### Screening crystals that contain hafnium by mean nearest-neighbour distance

We have 12 crystals that contain hafnium and want the one whose mean nearest-neighbour distance is 1.9199 Å, give or take 0.0200 Å. Using MACE-MPA-0+D3(BJ) in MACE 0.3.16, we compute the mean nearest-neighbour distance candidate by candidate. For each candidate we already know the mean atomic mass, shown in the table below.

| candidate | structure | mean atomic mass (u) |
|---|---|---|
| HfO2 | Pca2_1 | 70.2 |
| HfSiGeSnO8 | I-4m2 | 43.8 |
| HfSi3O8 | P3m1 | 32.6 |
| HfTiSe4 | I4_1/amd | 90.4 |
| HfTiGe2O8 | I-4 | 41.6 |
| HfTiGe2O8 | P-1 | 41.6 |
| Mg4HfTiO8 | P222_1 | 32.3 |
| HfTiO4 | Pc | 48.4 |
| ZrHfSiGeO8 | I-4 | 41.5 |
| HfSnO4 | I4_1/amd | 60.2 |
| HfSi2O6 | C2 | 36.7 |
| HfPbO3 | Amm2 | 86.7 |

Earlier results for crystals that contain hafnium show that those with a higher mean atomic mass mostly have a larger mean nearest-neighbour distance. We use this to guide the choice.

Our first calculation, for HfSnO4, gives 1.9778 Å.

Too high, so we move to a lower mean atomic mass and try HfTiO4 (48.4 u), which gives 1.9178 Å.

Close enough to 1.9199 Å. This crystal is the one we were after.